Find one of 11 crystals of space group C2/m that contain oxygen whose Young's modulus is 156 GPa, within 5 GPa. You compute the candidates one after another using SevenNet-0+D3(BJ) in SevenNet. Previous calculations supply the formation energy of all candidates, listed below.

| candidate | formation energy (eV/atom) |
|---|---|
| LiLa4GaO8 | −3.12 |
| ScGaCu2O4 | −1.88 |
| ScInCu2O4 | −1.79 |
| Sr2ScTaO6 | −3.34 |
| ScInO3 | −2.60 |
| Mg8ZnCdO10 | −2.52 |
| TaGaO4 | −2.49 |
| ScAlCu2O4 | −2.24 |
| Zr2HfSiO8 | −3.18 |
| La2ScAlO6 | −3.55 |
| ScGaO3 | −2.81 |

The choice follows a trend from earlier results for crystals of space group C2/m that contain oxygen. Where the formation energy is higher, the Young's modulus is mostly lower.

1. You start with ScGaCu2O4, which gives 113 GPa.
2. That is too low, so the next candidate has a lower formation energy: TaGaO4, with −2.49 eV/atom. It gives 160 GPa.

That matches the target of 156 GPa, and the search ends after two runs.